Let us find the biaxial strain in the (0001) plane at which ZrHf2Nb2N5 (R-3m) reaches a density of 10.06 g/cm³, to within 0.02 g/cm³. We try settings one at a time, calculating each with MACE at the MACE-MPA-0 level. Keep in mind that results can be obtained for -2, -1, 0, +1 and +2 % only, so those are the settings we can check.

The first run, at 0 %, gives 10.18 g/cm³. The current value is too high, and stretching a crystal usually lowers its density. Both together point to +1 % as the next setting. Running it gives 10.09 g/cm³. Since the last change went the right way but not far enough, the next setting is +2 %. It gives 10.01 g/cm³. Settings +1 % and +2 % sit next to each other and bracket the target of 10.06 g/cm³, but both results fall outside the tolerance. So there is no setting to report, only the closest one, +1 %, which gives 10.09 g/cm³. Interpolating linearly between the two gives an estimate of about +1.4 %.